Calculations with PBE in VASP 6.6.1 are used to find, among 10 crystals of space group P-6m2, one whose volume per atom equals 23.12 Å³ within 0.70 Å³. One candidate is calculated at a time. Listed below is the mean atomic mass of each candidate, which is known beforehand.

```
candidate,mean atomic mass (u)
SrNbB2,50.5
TiNiS2,42.7
BaHgI4,140.9
CdHgS2,94.3
InP2,58.9
Sc2AlF3,29.0
AlAs5,66.9
HoTeI,139.8
Al2Ga3Sb3,78.6
Ir2Ru3,137.5
```

Among crystals of space group P-6m2, a higher mean atomic mass has mostly gone with a larger volume per atom in earlier results, and the search uses this as a guide. The first candidate is Sc2AlF3, with a volume per atom of 14.93 Å³. Since the result is below target, AlAs5 is chosen for its higher mean atomic mass of 66.9 u. It gives 23.54 Å³. This value lies within the tolerance, which identifies the crystal sought. The search stops after two runs.